### A wanted minimum direct gap among crystals of space group Cmmm that contain fluorine

Target: a minimum direct gap of 2.31 eV, within 0.10 eV. Candidates: 11 crystals of space group Cmmm that contain fluorine. I calculate them one by one with PBE, in CP2K. From previous calculations, the candidates have the following volumes per atom:

| candidate | volume per atom (Å³) |
|---|---|
| Sc2InF9 | 17.420 |
| CaHgF4 | 17.127 |
| Sr2OF2 | 17.875 |
| YSc2F9 | 18.176 |
| LaSc2F9 | 19.908 |
| LuSc2F9 | 17.859 |
| Sc2BiF9 | 19.319 |
| NaAsF4 | 15.199 |
| MgHgF4 | 14.689 |
| CaCdF4 | 16.282 |
| CaZnF4 | 14.239 |

Earlier results for crystals of space group Cmmm that contain fluorine show that those with a larger volume per atom mostly have a larger minimum direct gap. I use this to choose candidates.

Starting with Sc2BiF9: 4.79 eV.

The result is above the target, so the next pick has a smaller volume per atom. That is CaCdF4, with 16.282 Å³, and it gives 4.48 eV.

That is above the target. Next is MgHgF4, with a smaller volume per atom of 14.689 Å³. Result: 2.27 eV.

The search ends with MgHgF4: 2.27 eV.